This search looked among 16 films that contain zinc for one with an ionisation energy of 4.8 eV, within 0.1 eV, calculating one candidate after another with PBE+D3(BJ) in CP2K 2026.2. The crystal structures had been relaxed with PBE beforehand.

Earlier calculations had already given the band gap of every candidate. These values are listed below.

```
candidate,crystal structure,film,band gap (eV)
Zn5TeSe2S2(100),I-4m2,4.0 Å,1.792
ZnSnO3(0001),R-3,19.1 Å,1.511
MgZn2O3(11-20),P3m1,8.2 Å,1.615
ZnCdO2(11-20),R3m,3.4 Å,1.560
Li5Zn7Cu2P7(110),–,"14 Å, Cu at the surface",0.558
ZnHgS2(11-20),R3m,6.0 Å,1.519
Mg3ZnO4(010),C2/m,6.0 Å,1.370
MgZnO2(11-20),P3m1,8.2 Å,2.102
Zn2CdSe3(11-20),P3m1,8.3 Å,1.629
ZnSnN2(100),Pca2_1,8.9 Å,0.170
ZnCdTeSe(11-20),P3m1,4.4 Å,2.359
Ba3Zn2As4(010),C2/m,4.5 Å,0.384
Mg3Zn2O5(010),Immm,8.6 Å,2.371
LiZnP(110),–,"14 Å, Li at the surface",1.187
Mg2ZnO3(001),Immm,18.1 Å,1.496
ZnHgSe2(11-20),P3m1,4.2 Å,1.977
```

The choice was guided by earlier results for films that contain zinc, in which a larger band gap mostly went with a higher ionisation energy.

First, LiZnP(110) was calculated: 4.2 eV. The result was too low. Next came MgZn2O3(11-20), with a larger band gap of 1.615 eV, which gave 5.7 eV. By a straight line through the last two points, the target lay at a band gap of about 1.358 eV. Among the remaining candidates Mg3ZnO4(010) was nearest (1.370 eV) and gave 4.8 eV. Its result matched 4.8 eV within the tolerance, which made it the crystal looked for.